We want to find the strain along [010] under uniaxial stress at which TiTa2NbC4 (P2/m) has a uniaxial stress of -8.040 GPa, within 0.800 GPa. The runs are done with MACE-MPA-0 in MACE 0.3.16. Keep in mind that calculations are available only at -1.6, -0.8, +0.8 and +1.6 %, so the answer has to be one of these settings.

The first run, at +1.6 %, gives 7.605 GPa. So far the result is too high. Recall that more stretching needs more tensile stress. Following that, we try +0.8 % next and obtain 3.869 GPa. A linear estimate from the last two points puts the target near -1.75 %. We take the closest setting, -1.6 %, and obtain -8.158 GPa. The target is met within the tolerance, and the search is complete.